The search covers 16 crystals that contain samarium. Target: a shear modulus of 44 GPa, within 2 GPa. Each candidate is calculated in turn, with MACE-MPA-0 in MACE. The table lists the formation energy for each candidate. The values come from earlier calculations.

```
candidate   structure  formation energy (eV/atom)
SmTiSO2        P4/mmm                     −2.5226
SmFeNiSn2       I-4m2                     −0.2878
SmYCuO4          I4mm                     −2.7928
SmHfSi         I4/mmm                     −0.5923
SmNiPtSi2        I4mm                     −0.8702
SmGa2FeNi       I-4m2                     −0.4016
SmY         NiAs type                     −0.0082
SmYAu2Bi4        P4mm                     −0.5512
SmGd        NiAs type                     −0.0065
LaSmCuO4         I4mm                     −2.7817
SmZnSi         P4/nmm                     −0.5465
PaBa2SmO6       Fm-3m                     −3.4378
LaSmPt2Rh2       Imm2                     −0.9177
SmCuBiO4         I4mm                     −1.9745
SmAuSi         P4/nmm                     −0.6604
LaSm             R-3m                      0.0046
```

For crystals that contain samarium, formation energy and shear modulus tend to move in opposite directions. Earlier results show a higher formation energy mostly paired with a lower shear modulus. This steers the choice.

The first candidate is SmYAu2Bi4. Its shear modulus comes out at 17 GPa.

The value lies below the target. A candidate with a lower formation energy is needed. SmTiSO2, at −2.5226 eV/atom, gives 52 GPa.

A straight line through the last two results points to a formation energy of roughly −2.0720 eV/atom. Among those left, SmCuBiO4 is nearest with −1.9745 eV/atom. Its result is 48 GPa.

The result is too high. Next is LaSmPt2Rh2, with a higher formation energy (−0.9177 eV/atom). It gives 44 GPa.

The result matches 44 GPa. This crystal is the answer.